Here's the question: at which biaxial strain in the (0001) plane does the mean nearest-neighbour distance of Co2CuAg (R3m) reach 2.5071 Å, to within 0.0009 Å? We answer it with SevenNet-0 calculations in SevenNet. Our options for the calculation are -1, 0, +1 and +2 %. Any answer has to be one of these.

We start at 0 % and get 2.4938 Å. Here is the reasoning. The value is too low, and stretching a crystal usually moves its atoms apart. Following that, we pick +2 % and get 2.5067 Å. That is within the tolerance, so we stop.